The question is at which biaxial strain in the (100) plane the effective electron mass of ZrHfO4 (P2_1) reaches 1.400 mₑ, to within 0.020 mₑ. We answer it by calculation with PBE in VASP. We should keep in mind that runs can only be made at the following settings: -0.8, 0, +0.8 and +1.6 %.

A first run at -0.8 % yields 1.596 mₑ. With the first run at one end of the range and its value too high, there is only one direction left to search. 0 % comes next and yields 1.520 mₑ.

A linear estimate from the last two runs puts the target at roughly +1.26 %. The nearest setting is +1.6 %, which gives 1.354 mₑ. Treating the last two runs as lying on a straight line, the target falls at about +1.16 %. At +0.8 %, the nearest available setting, we find 1.436 mₑ. No setting delivers a result within the tolerance. The target of 1.400 mₑ is bracketed by the adjacent settings +0.8 % and +1.6 %, but neither one is close enough. We therefore report +0.8 %, with 1.436 mₑ, as the nearest, and note that a linear estimate puts the target at about +1.15 %.